# Screening crystals with the half-Heusler structure for a chosen minimum optical phonon frequency

The aim was to find, among 16 crystals with the half-Heusler structure, one whose minimum optical phonon frequency is 216 cm⁻¹ to within 4 cm⁻¹. I used PET-OMat-S in UPET and calculated one candidate at a time. For each candidate, the bulk modulus is already known from earlier calculations. I collect these values in the following table.

| candidate | bulk modulus (GPa) |
|---|---|
| TiGaAu | 116 |
| NaZnP | 47 |
| CoPtSi | 193 |
| TaAlPt | 165 |
| HfNiSi | 160 |
| HfPtGe | 149 |
| PdRuGe | 171 |
| TiCoBi | 125 |
| NiMoSi | 161 |
| ZrNiGe | 139 |
| TaInPt | 156 |
| TiCoAs | 156 |
| CaMgGe | 36 |
| ScPdSb | 102 |
| CoPdSi | 168 |
| ZnCuP | 89 |

I relied on a trend seen in earlier results for crystals with the half-Heusler structure: where the bulk modulus is higher, the minimum optical phonon frequency is mostly higher as well.

The first candidate is NaZnP, and its minimum optical phonon frequency comes out as 161 cm⁻¹.

Since the result is too low, the next candidate has a higher bulk modulus. I chose TiCoBi (125 GPa), which gives 201 cm⁻¹.

That is too low, so I turned next to a crystal with a higher bulk modulus: ZrNiGe, whose bulk modulus is 139 GPa. It gives 210 cm⁻¹.

A straight line through the last two results puts the target at a bulk modulus of about 148 GPa. Of the remaining candidates, HfPtGe comes closest (149 GPa), and it gives 161 cm⁻¹.

Against the rule of thumb, HfPtGe took the result further from the target. The bulk modulus alone does not decide the outcome, and the search goes on. Since the result is too low, the next candidate has a higher bulk modulus. I chose CoPtSi (193 GPa), which gives 214 cm⁻¹.

This crystal is the one I was looking for.